For Co2SO (P-6m2), the question is which pressure brings the Fermi velocity to 1.97 ×10⁵ m/s, within 0.01 ×10⁵ m/s. Runs with PW91 in FLEUR settle it. The structures used here are not relaxed with the present method but had been relaxed earlier with PBEsol. Calculations are available only at the following settings: 0, 2.5, 5 and 10 GPa.

A first calculation at 2.5 GPa yields 1.95 ×10⁵ m/s. That lies below the target, but from one point we cannot yet tell the direction. A second run at 0 GPa gives 1.92 ×10⁵ m/s. A straight line through the last two points meets the target at about 4.2 GPa. The nearest available setting, 5 GPa, yields 1.97 ×10⁵ m/s. This is close enough to the target, and no further run is needed.